Among 12 crystals that contain titanium, a crystal with a density of states at the Fermi level of 0.596 states/eV per atom, within 0.020 states/eV per atom, was sought by calculating the density of states at the Fermi level of one candidate after another with PBE in the unnamed plane-wave code.

The candidates and their volume per atom, as known from earlier calculations, are set out below.

| candidate | volume per atom (Å³) |
|---|---|
| TiRuPb2O6 (I4/m) | 12.531 |
| TiTaMn2O6 (R3) | 11.460 |
| Ba2TiPbO6 (P4/mmm) | 14.672 |
| ZrTi2N3 (Immm) | 10.509 |
| ScTiIn2O6 (I4/m) | 12.205 |
| Ti6Si2B (P-62m) | 14.707 |
| Ti3W3SiGe2 (P-62m) | 15.633 |
| Ti3Mo3SiGe2 (P-62m) | 15.605 |
| TiGe2 (Immm) | 16.355 |
| TiNbGe2 (Amm2) | 16.776 |
| ScTiBi2O6 (I4/m) | 12.844 |
| Y2TiAlO6 (P4/mmm) | 11.026 |

For crystals that contain titanium, earlier calculations indicate that the density of states at the Fermi level is mostly higher where the volume per atom is larger. The search made use of this.

The initial candidate, TiRuPb2O6, has a calculated density of states at the Fermi level of 0.261 states/eV per atom.

Too low a value calls for a larger volume per atom, so Ti3W3SiGe2, with 15.633 Å³, follows and gives 0.882 states/eV per atom.

A straight line through the last two results puts the target at a volume per atom of about 14.204 Å³. Of the remaining candidates, Ba2TiPbO6 comes closest with 14.672 Å³, and it gives 0.023 states/eV per atom.

Drawing a straight line through the last two points suggests a volume per atom of roughly 15.313 Å³, and Ti3Mo3SiGe2, at 15.605 Å³, is the closest candidate left. Its value is 0.868 states/eV per atom.

According to a linear estimate, the target corresponds to a volume per atom of about 15.305 Å³. The candidate closest to this among those left is Ti6Si2B (14.707 Å³), with a result of 0.607 states/eV per atom.

Its result meets the target of 0.596 states/eV per atom within the tolerance, which identifies it as the crystal sought.